Calculations with PET-OMAD-S, run in UPET, are made one candidate at a time to find which of 12 crystals of space group P4/mmm that contain nitrogen reaches a mean nearest-neighbour distance of 2.206 Å, within 0.008 Å. The known values of the mean atomic mass for all candidates are as follows.

```
candidate	mean atomic mass (u)
ScGaN2	35.7
ZrSiN2	36.8
MgZr2N3Cl	40.6
TaMoN2	76.2
YAl7N8	24.4
ScAlN2	25.0
TiNbCN	41.7
ScBN2	20.9
ScInN2	46.9
ZrHf3N4	85.3
Nb2CN	53.0
Sc2SeN	45.7
```

Among crystals of space group P4/mmm that contain nitrogen, a higher mean atomic mass mostly goes with a larger mean nearest-neighbour distance, according to earlier results. The search uses this to choose the next candidate.

The first candidate is ScBN2, and its mean nearest-neighbour distance comes out as 2.088 Å. This is too low, so a crystal with a higher mean atomic mass is tried next: MgZr2N3Cl, whose mean atomic mass is 40.6 u. It gives 2.214 Å. That matches the target of 2.206 Å, so this is the crystal that was sought.